Using rev-vdW-DF2 in CP2K 2026.2, candidates among 9 crystals of two elements are calculated one by one until one has an effective hole mass within 0.100 mₑ of 2.417 mₑ.

The band gap of each candidate is known from earlier calculations:

\begin{tabular}{lrr}
\hline
candidate & structure & band gap (eV) \\
\hline
SiO2 & I4/mcm & 4.717 \\
SiGe2 & I-4m2 & 0.500 \\
GeO2 & P4\_12\_12 & 3.213 \\
Si2Sn & Imm2 & 0.329 \\
HfS2 & P4\_2/nmc & 0.730 \\
SiS2 & C222\_1 & 2.487 \\
CaF2 & fluorite & 7.029 \\
TiO2 & rutile & 1.778 \\
BaSe3 & P4/mbm & 0.789 \\
\hline
\end{tabular}

Since earlier results for crystals of two elements mostly pair a larger band gap with a larger effective hole mass, this trend directs the search.

First comes Si2Sn. Its effective hole mass is 0.129 mₑ.

Below the target: a larger band gap is needed, and GeO2, at 3.213 eV, gives 2.526 mₑ.

By a linear estimate from the last two results, the target lies at a band gap near 3.082 eV. Closest among the rest is SiS2, at 2.487 eV, which gives 1.767 mₑ.

Final answer: not found. The search aimed at 2.417 mₑ and was guided by a rule which, with the results in hand, puts the required band gap between 2.487 eV and 3.213 eV. Every untried candidate lies outside this range. Over the three runs, the closest result was 2.526 mₑ, for GeO2.